Search for a chosen isotopically pure lattice thermal conductivity at 300 K among crystals of space group P-3m1

Which of 9 crystals of space group P-3m1 has an isotopically pure lattice thermal conductivity at 300 K of 4.4 W/(m K), within 0.4 W/(m K)? The isotopically pure lattice thermal conductivity at 300 K is calculated for one candidate at a time, with PBEsol in VASP 6.6.1.

The transverse speed of sound of every candidate is known from earlier calculations. It is listed in the following table.

```
candidate	transverse speed of sound (km/s)
BaCa2Sb2	2.070
Lu2InN3	3.192
Sc2Al3InN6	5.442
Ca2MgTe3	2.368
SrCd2P2	2.647
Al2GaN3	6.041
Sc2Ga3InN6	4.009
Sr2CaO3	3.720
Sc2GaN3	4.705
```

Earlier results for crystals of space group P-3m1 show that those with a higher transverse speed of sound mostly have a higher isotopically pure lattice thermal conductivity at 300 K. This trend guided the choice of candidates.

1. First, Sc2Ga3InN6 is tried. It gives an isotopically pure lattice thermal conductivity at 300 K of 6.2 W/(m K).
2. This exceeds the target. Sr2CaO3 is chosen next, since its transverse speed of sound of 3.720 km/s is lower. The result is 7.0 W/(m K).
3. Contrary to the rule of thumb, Sr2CaO3 gives a result further from the target. The transverse speed of sound does not account for everything. The search continues. Since the result is too high, the next candidate has a lower transverse speed of sound. This is SrCd2P2, with 2.647 km/s. Its result: 4.3 W/(m K).

This crystal is the one sought. The search needed three runs in total.